Calculations with PBEsol in Quantum ESPRESSO search 13 crystals that contain niobium for a density of states near the Fermi level of 1.3 states/eV per atom, within 0.1 states/eV per atom. One candidate is calculated at a time. For all candidates, the mean atomic mass is known in advance. The values are as follows.

```
candidate          mean atomic mass (u)
NbPtRu2 (Heusler)                 122.5
Hf2Ti2NbC5 (Imm2)                  60.6
Ta3Nb3Pb2 (Pmm2)                  154.5
ZrNb2N3 (I4/mmm)                   53.2
Ca2NbSnO6 (Pmm2)                   38.8
Ta3Nb3CN2 (P3m1)                   95.7
TiNbMo2 (Heusler)                  83.2
TiNb2CN2 (P-6m2)                   45.6
ZrNbSi2Ge2 (C2)                    64.3
NbGe2B (R3m)                       62.2
NbSi3Ge2C2 (Amm2)                  43.3
Nb2MoCN2 (P-6m2)                   53.6
NbW (Fd-3m)                       138.4
```

Among crystals that contain niobium, a higher mean atomic mass mostly goes with a higher density of states near the Fermi level, according to earlier results. The search made use of this.

1. First, Hf2Ti2NbC5 is tried. It gives a density of states near the Fermi level of 0.2 states/eV per atom.
2. The result is below the target. So the next candidate has a higher mean atomic mass: Ta3Nb3Pb2, at 154.5 u. It gives 1.2 states/eV per atom.

This crystal is the one sought. The search needed two runs in total.